Question: which of 11 crystals that contain germanium has an effective electron mass of 0.205 mₑ, within 0.020 mₑ? The effective electron mass is calculated for one candidate at a time with PBEsol in VASP 6.6.1. From earlier calculations, the band gap of each candidate is:

<table>
<tr><th>candidate</th><th>structure</th><th>band gap (eV)</th></tr>
<tr><td>GeSnF4</td><td>C222_1</td><td>3.4</td></tr>
<tr><td>Hf2GeSnO8</td><td>Cm</td><td>2.5</td></tr>
<tr><td>Zr2GeSnO8</td><td>Amm2</td><td>1.6</td></tr>
<tr><td>Zn2Ge2N3Cl3</td><td>R3</td><td>1.3</td></tr>
<tr><td>SiGeAs2O</td><td>P2_1</td><td>0.6</td></tr>
<tr><td>Na4GeO4</td><td>P-1</td><td>2.9</td></tr>
<tr><td>Si9Ge2PbC12</td><td>P3m1</td><td>1.5</td></tr>
<tr><td>Sr3GeSe</td><td>P3m1</td><td>0.4</td></tr>
<tr><td>ZrSiGe4N8</td><td>R3m</td><td>1.8</td></tr>
<tr><td>SiGe2Sn3N8</td><td>Cm</td><td>0.7</td></tr>
<tr><td>K2GePbO4</td><td>C2</td><td>2.8</td></tr>
</table>

Among crystals that contain germanium, a larger band gap has mostly gone with a larger effective electron mass in earlier results, and the search uses this as a guide.

Run 1: Si9Ge2PbC12, with 0.462 mₑ. Next, SiGe2Sn3N8, picked for its smaller band gap of 0.7 eV because the last value was too high. It returns 0.157 mₑ. Since the result falls short, Zn2Ge2N3Cl3 is chosen for its larger band gap of 1.3 eV. Result: 0.217 mₑ. That matches the target of 0.205 mₑ, and the search ends after three runs.